# Selecting a crystal by density from a set of crystals of two elements

We want to find, among 12 crystals of two elements, a crystal with a density of 2.72 g/cm³, allowing 0.50 g/cm³ either way. The density is calculated one candidate after another with r2SCAN in ABINIT.

We begin with the mean atomic mass, already known for each candidate and collected in the table.

```
candidate	structure	mean atomic mass (u)
PtTe	R-3m	161.34
Al2O3	P-3m1	20.39
HgF2	fluorite	79.53
MgS	zinc blende	28.18
Ta2C	CdI2 type	124.64
TiO2	P4_2/mnm	26.62
PtS2	CdI2 type	86.40
KCl	rock salt	37.27
MoSi2	I4/mmm	50.71
CuAu	R-3m	130.26
TiNb	Cmmm	70.39
Ta2N	CdI2 type	125.30
```

Earlier results for crystals of two elements show that those with a higher mean atomic mass mostly have a higher density, and we use this to guide the choice among the candidates. We start with TiO2, for which the calculation gives 4.24 g/cm³. Since the result is too high, we choose Al2O3, whose mean atomic mass of 20.39 u is lower. The calculation gives 2.92 g/cm³. We have therefore found the crystal we were looking for, after two runs in total.